**Determination of the biaxial strain in the (001) plane at which Lu2MgS4 (spinel) attains a specified volume per atom**

For Lu2MgS4 (spinel), the biaxial strain in the (001) plane is to be found at which the volume per atom equals 23.25 Å³ within 0.02 Å³. Runs are made with PBEsol in VASP. The available settings are restricted to 0, +1.2, +2.4 and +3.6 %.

A first calculation is made at +1.2 %, with the result 23.05 Å³.

So far the value is too low. It is known that stretching a crystal usually gives it more volume, and the search is therefore moved to +3.6 %, where 23.25 Å³ results. The result agrees with the target, 23.25 Å³, to within the tolerance. The search is therefore stopped.